The target is a lattice parameter c of 5.4318 Å for Al4CuRh (P4/mmm), with a tolerance of 0.0030 Å. We vary the pressure and calculate each setting with PBEsol in GPAW. Only the settings 0, 2.5, 5 and 10 GPa can be computed, and the search is restricted to these values.

We start at 0 GPa and obtain 5.4568 Å. The result so far is too high, and pressure usually shortens the lattice parameters. On that basis the search continues with 2.5 GPa, which returns 5.4445 Å. A straight line through the last two runs reaches the target at about 5.1 GPa. The nearest available setting is 5 GPa, which gives 5.4304 Å. This meets the target of 5.4318 Å within the tolerance, so no further runs are needed.

The table below lists all of the runs described above, in the order in which they were made.

```
pressure (GPa)   c (Å)
0               5.4568
2.5             5.4445
5               5.4304
```